**Which of the crystals of space group I-42m has the wanted Debye temperature?**

The task is to find, among 12 crystals of space group I-42m, one with a Debye temperature of 190.7 K, within 4.0 K. Candidates are calculated one after another with MACE-MPA-0 in MACE. From earlier calculations we already know the volume per atom of every candidate, as the following table shows.

| candidate | volume per atom (Å³) |
|---|---|
| In2CdGeP4 | 24.89 |
| In2CdGeSb4 | 34.39 |
| Cu2PS4 | 19.56 |
| In2CdGeBi4 | 37.58 |
| Cu3PTe4 | 26.26 |
| GaCd2AgSe4 | 28.02 |
| MnAg2SnS4 | 23.90 |
| Zn2AlAgTe4 | 30.72 |
| In2CdGeAs4 | 28.11 |
| Pd4Se3O | 19.06 |
| KMg2InS4 | 25.91 |
| Zr2GeSnO8 | 11.27 |

For crystals of space group I-42m, earlier results suggest that the Debye temperature is mostly lower where the volume per atom is larger. We use this as a guide.

The search begins with Cu2PS4, for which the Debye temperature is 282.2 K. The result is too high. Going to a larger volume per atom leads us to Cu3PTe4 (volume per atom 26.26 Å³), with a result of 188.1 K. This crystal therefore meets the target of 190.7 K, and the search is complete.